Calculations with PBE in ABINIT are used to answer one question: at which biaxial strain in the (001) plane does HgCdSe2 (P-4m2) reach a mean nearest-neighbour distance of 2.6954 Å, within 0.0005 Å? Not every setting can be computed. The runs are limited to -1, -0.5, 0, +0.5 and +1 %.

At -1 %, the starting point, the value comes out as 2.6873 Å.

Here the result is too low. Since stretching a crystal usually moves its atoms apart, we can tell where to look rather than guess. The next run uses -0.5 %, and it yields 2.6900 Å.

Drawing a straight line through the last two results, we expect the target near +0.50 %. We run at +0.5 %, the closest setting available, and obtain 2.6951 Å.

This meets the target of 2.6954 Å within the tolerance. The search took three runs.